### A target minimum direct gap among crystals of space group C2/m

Using SCAN in VASP 6.6.1, the minimum direct gap is calculated candidate by candidate until one of the 12 crystals of space group C2/m comes within 0.1 eV of 3.6 eV. The geometries come from an earlier relaxation with PBEsol. The mean atomic mass is already known for every candidate and is listed below.

| candidate | mean atomic mass (u) |
|---|---|
| BiS2 | 91.0 |
| Si3GeO8 | 23.7 |
| ScInO3 | 41.6 |
| HfSi3O8 | 32.6 |
| CdCu2SnO4 | 52.8 |
| Ba2GePbF12 | 48.9 |
| Si3SnO8 | 27.6 |
| Y2Si2O7 | 31.5 |
| Mg4ZnO5 | 24.3 |
| LaMg2TaO6 | 46.4 |
| ScAlN2 | 25.0 |
| GaInO3 | 46.5 |

Among crystals of space group C2/m, a higher mean atomic mass has mostly gone with a smaller minimum direct gap in earlier results, and the search uses this as a guide.

The search begins with Mg4ZnO5, which gives 4.7 eV. Too high. The search turns to HfSi3O8, whose mean atomic mass of 32.6 u is higher, and finds 4.0 eV. The last two results, joined by a straight line, point to a mean atomic mass near 37.3 u. Next is ScInO3, whose mean atomic mass of 41.6 u is the closest remaining. The result is 3.5 eV. The search ends here, since this crystal meets the target of 3.6 eV.